Using the share of Ti replaced by Zr to reach a given effective electron mass for TiNiSn (half-Heusler)

Using VASP 6.6.1 with PBEsol, we search for the share of Ti replaced by Zr at which the effective electron mass of TiNiSn (half-Heusler) equals 0.677 mₑ within 0.010 mₑ. The runs are restricted to 0, 25, 50, 75 and 100 %, and no other settings can be used.

A first run at 50 % yields 0.616 mₑ. The result is below the target. To find which way to go, we make a second run at 100 %, which gives 0.519 mₑ. A linear estimate from the last two runs puts the target at about 19 %. The nearest setting we can use is 25 %, giving 0.672 mₑ. The target of 0.677 mₑ is met within the tolerance, and the search ends here.

The table below lists every run described above, in the order in which they were carried out.

```json
[
  {"share replaced (%)": 50, "electron mass (mₑ)": 0.616},
  {"share replaced (%)": 100, "electron mass (mₑ)": 0.519},
  {"share replaced (%)": 25, "electron mass (mₑ)": 0.672}
]
```